## Finding a crystal with a set band gap among crystals that contain germanium

I have 15 crystals that contain germanium to choose from, and I want one with a band gap of 2.6 eV within 0.1 eV. I compute the band gap for one candidate at a time, with PBE in VASP 6.6.1. Before choosing, I collected the volume per atom of each candidate from earlier calculations, as shown in the following table.

<table>
<tr><th>candidate</th><th>volume per atom (Å³)</th></tr>
<tr><td>Ge3Sn3N8 (Imm2)</td><td>12.0</td></tr>
<tr><td>Mg7GeN6 (Ibam)</td><td>12.1</td></tr>
<tr><td>MgZnSiGeN4 (P1)</td><td>11.3</td></tr>
<tr><td>Li2WGeO6 (R-3)</td><td>9.8</td></tr>
<tr><td>Zr6TiGeO16 (C2)</td><td>11.3</td></tr>
<tr><td>Si4Ge6SnPb (Pm)</td><td>24.8</td></tr>
<tr><td>Mg4GeSnO8 (P3m1)</td><td>11.9</td></tr>
<tr><td>Ni2Ru2Si2GeSn (Pm)</td><td>14.7</td></tr>
<tr><td>MgZnGe4O10 (Amm2)</td><td>11.1</td></tr>
<tr><td>Pt4SiGe (P-6m2)</td><td>15.6</td></tr>
<tr><td>Si3GeSn2 (Cm)</td><td>25.5</td></tr>
<tr><td>W2Si3Ge (Amm2)</td><td>14.1</td></tr>
<tr><td>KGeAsCl2 (P-6m2)</td><td>30.3</td></tr>
<tr><td>Zr2Zn4SiGeN8 (P1)</td><td>12.5</td></tr>
<tr><td>SiGe2C3 (P3m1)</td><td>11.6</td></tr>
</table>

Earlier results for crystals that contain germanium indicate that the band gap tends to be smaller when the volume per atom is larger, so I chose candidates with this in mind. The first calculation, for W2Si3Ge, gives 0.0 eV. Since the result is too low, I moved to Li2WGeO6, whose volume per atom is smaller at 9.8 Å³. The result is 2.6 eV. This crystal meets the target of 2.6 eV, and I stopped the search here.